Here we search 16 crystals that contain oxygen for a mean nearest-neighbour distance of 2.21 Å, allowing 0.03 Å. The calculations use BLYP in VASP 6.6.1 and treat one candidate at a time. The following table shows the mean atomic mass for all candidates, taken as known.

\begin{tabular}{lrr}
\hline
candidate & structure & mean atomic mass (u) \\
\hline
SnSiO4 & F-43m & 35 \\
BaSnO3 & cubic perovskite & 61 \\
Mg3Zn2CdO6 & Pm & 34 \\
BaTiO3 & cubic perovskite & 47 \\
YAlO3 & Cc & 33 \\
Sr2Ti2P2OF2 & I4/mmm & 43 \\
KTaO3 & cubic perovskite & 54 \\
ScAl3O6 & R3 & 22 \\
MgO & zinc blende & 20 \\
TiSi2O6 & C222 & 22 \\
SiO2 & P3\_221 & 20 \\
SrZr2PbO6 & P4/mmm & 57 \\
SiO2 & fluorite & 20 \\
MgCdO2 & Pm & 42 \\
ZrSiO4 & F-43m & 31 \\
MgO & R-3m & 20 \\
\hline
\end{tabular}

In earlier results for crystals that contain oxygen, crystals whose mean atomic mass is higher mostly have a mean nearest-neighbour distance that is larger. This gives us a reasonable order in which to try the candidates.

We begin with Mg3Zn2CdO6, which gives 2.02 Å. The result is below the target. We therefore choose a candidate with a higher mean atomic mass, namely BaTiO3 at 47 u, and obtain 2.21 Å. The result lies within the tolerance, which makes this the crystal sought. No further candidates need to be checked.